The aim here is to find the biaxial strain in its plane at which the mean nearest-neighbour distance of BiSbTe2Se (single layer) reaches 2.972 Å, to within 0.003 Å. This was done with calculations using PBEsol in VASP. For this part of the report, the only settings that could be modelled were -3, -1.5, 0, +1.5 and +3 %.

At 0 %, the first calculation gives 2.997 Å. It is known that stretching a crystal usually moves its atoms apart. As the result up to this point was too high, this pointed towards −3 %, which gave 2.971 Å. The result is within the tolerance of the target, so the search finished after two runs.